Task: among 10 crystals that contain magnesium, find one with a band gap of 2.98 eV ± 0.10 eV. Each candidate is calculated separately with mBJ in VASP. Geometries come from an earlier relaxation with r2SCAN.

The candidates and their known mean atomic mass:

```
candidate   structure  mean atomic mass (u)
Mg6ZnCdS8         P-1                    36
MgCdGePbO6         R3                    51
Mg3Sb2          P-3m1                    63
MgCdWGeO6          R3                    49
MgGe2SnO7          C2                    36
Mg4TeSe3         P3m1                    58
Y2Mg3Sb4        P-43m                    82
CaMgNi4O8         I-4                    31
MgSiAs2         I-42d                    51
MgTi2ZnO6          R3                    28
```

In earlier results for crystals that contain magnesium, mean atomic masses and band gaps mostly move in opposite directions: a higher mean atomic mass, a smaller band gap. The selection follows this trend. The first candidate is MgTi2ZnO6, with a band gap of 4.07 eV. Above the target. Next is Mg6ZnCdS8, whose mean atomic mass is higher at 36 u, with a result of 2.98 eV. That is the crystal sought. Search complete after two runs.